The share of P replaced by Si that gives FePS (P2_1/c) a chosen lattice parameter b

For FePS (P2_1/c), the lattice parameter b depends on share of P replaced by Si. The aim is a value of 5.53 Å, within 0.01 Å. The calculations are done with r2SCAN in the unnamed code. The settings at which a calculation may be performed are restricted to 0, 6.25, 12.5 and 25 %.

Start at 12.5 %. The result is 5.51 Å. The value is too low. With one run, the direction is open. A second run at 6.25 % yields 5.50 Å.

A linear estimate puts the target near 25.0 %. The nearest setting available is 25 %. There the result is 5.53 Å. The target is met within the tolerance. That ends the search after three runs.